Out of 9 crystals of space group Immm, the goal is one with a formation energy of −2.27 eV/atom, within 0.08 eV/atom. Candidates are calculated one after another with PBEsol in VASP.

The mean atomic mass of each candidate, known in advance, is listed here.

```
candidate  mean atomic mass (u)
CrInF5                       37
Ta2WC3                       97
CoNi2Sn6                     99
SiGeO4                       27
SrCd2O3                      60
Li3Au2F5                     51
MgZn2O3                      34
Cr3CN2                       33
NbMoB4                       39
```

Looking at earlier results for crystals of space group Immm, the ones with a higher mean atomic mass mostly show a higher formation energy, so the mean atomic mass serves as a guide in the choice. Starting with CoNi2Sn6, the result is −0.22 eV/atom. That is too high, so the next candidate should have a lower mean atomic mass: MgZn2O3, with 34 u. It gives −1.87 eV/atom. We are above the target, so I chose SiGeO4, which has a lower mean atomic mass (27 u). The calculation gives −2.28 eV/atom. So this crystal is the one, found after three runs.